# Identifying a crystal with the target formation energy among crystals that contain tantalum

We search 9 crystals that contain tantalum for a formation energy of -0.825 eV/atom, within 0.060 eV/atom, with one PBE+D3(BJ) calculation in GPAW per candidate.

Earlier calculations give the following values of mean nearest-neighbour distance for the candidates.

| candidate | mean nearest-neighbour distance (Å) |
|---|---|
| YTaCl8 (P2) | 2.3886 |
| TaNbMo2S8 (P-6m2) | 2.4327 |
| Ta2Mo2O11 (R-3m) | 1.8083 |
| Ta2PtWSe8 (P3m1) | 2.5663 |
| Ta2PdSe3S3 (Cm) | 2.4546 |
| TaTeS (R3m) | 2.5740 |
| TaMoS4 (P-6m2) | 2.4341 |
| TaAlTe4 (P2/m) | 2.7574 |
| TaBiI (P3m1) | 2.8887 |

Since earlier results for crystals that contain tantalum show that a larger mean nearest-neighbour distance mostly goes with a higher formation energy, the choice follows this trend.

We start with Ta2PtWSe8, whose formation energy comes out as -0.506 eV/atom.

Since the result is too high, we turn to a smaller mean nearest-neighbour distance and take TaMoS4 (2.4341 Å). It gives -1.086 eV/atom.

From the last two results, a straight line suggests a mean nearest-neighbour distance of about 2.4936 Å. Ta2PdSe3S3, with 2.4546 Å, is nearest among the rest and gives -0.822 eV/atom.

It is thus the crystal sought, identified after three runs.